Using PBEsol in the unnamed code, runs at several settings of the uniaxial strain along z are made until the shortest interatomic distance of CsSnI3 (cubic perovskite) lies within 0.01 Å of 2.97 Å. The available settings are limited to -3, -2.4, -1.8, -1.2 and 0 %.

The search begins at 0 %, with a result of 3.06 Å.

The value so far is too high. Since stretching a crystal usually moves its atoms apart, the next setting is -1.8 %, which gives 3.01 Å.

A linear estimate from the last two runs places the target near -3.24 %. The closest setting that can be run is -3 %, and it gives 2.97 Å.

With this result inside the tolerance, the search is complete after three runs.